Calculations with r2SCAN+D4 in VASP 6.6.1 are used to search 13 crystals of two elements for one with a density of 3.890 g/cm³, within 0.200 g/cm³. Only one candidate is calculated at a time.

The following table gives the known mean atomic mass of every candidate.

```
candidate    structure  mean atomic mass (u)
LuF3             P-3m1                  58.0
NaF          rock salt                  21.0
InAg            P4/mmm                 111.3
CsBi2      cubic Laves                 183.6
InAs          wurtzite                  94.9
BaO          rock salt                  76.7
InSb       zinc blende                 118.3
BeBr2             Ibam                  56.3
BiS2              C2/m                  91.0
MgTe          wurtzite                  76.0
TeSe3             R-3c                  91.1
Si3N4            I-43d                  20.0
GaS                R3m                  50.9
```

Earlier results for crystals of two elements show a tendency for a higher mean atomic mass to go with a higher density, and this tendency guides the search.

1. The first candidate chosen is NaF. Its density is calculated as 2.935 g/cm³.
2. The value lies below the target. A candidate with a higher mean atomic mass is therefore needed, and GaS, with 50.9 u, is calculated, giving 3.898 g/cm³.

The search is concluded here, as this crystal gives the required value.